I want to find the share of Nb replaced by Ta at which the volume per atom of Nb2AsP (Cm) reaches 16.714 Å³, within 0.010 Å³, using PET-MAD-S 1.6 calculations in UPET. I can only run the calculations at 0, 25, 50, 75 and 100 %.

Starting at 50 %, I get 16.649 Å³. The value is below the target. To find out which way to move, I ran 25 %, which gives 16.713 Å³. This is within tolerance, so the search ends after two runs.